## Tuning of the volume per atom of Si7Sn (R3m) by biaxial strain in the (0001) plane

Sought is the biaxial strain in the (0001) plane at which Si7Sn (R3m) has a volume per atom of 22.89 Å³, within 0.07 Å³. Calculations with PBE in VASP are used. Results can be obtained at -2, -1, 0, +1 and +2 % and at no intermediate or additional settings.

The first run, at 0 %, gives 22.14 Å³. It is known that stretching a crystal usually gives it more volume. With the current value too low, +2 % was therefore chosen next, and 22.85 Å³ was obtained. With this, 22.89 Å³ is matched within the tolerance after two runs, and the search is closed.